**Which share of Nb replaced by Hf gives NbMoN2 (P-6m2) the lattice parameter a we want?**

I want the lattice parameter a of NbMoN2 (P-6m2) to come to 2.919 Å, within 0.002 Å, and I search for the share of Nb replaced by Hf that achieves this with PBEsol calculations in VASP. I can only run the calculations at 0, 33.3, 66.7 and 100 %, so the answer must be picked from these settings.

At 100 %, the first result is 2.928 Å. My first run already used a setting at one end of the range, and its value came out too high. That leaves only settings on one side, so I try 66.7 % next. It gives 2.920 Å. That is close enough to 2.919 Å, and the search ends.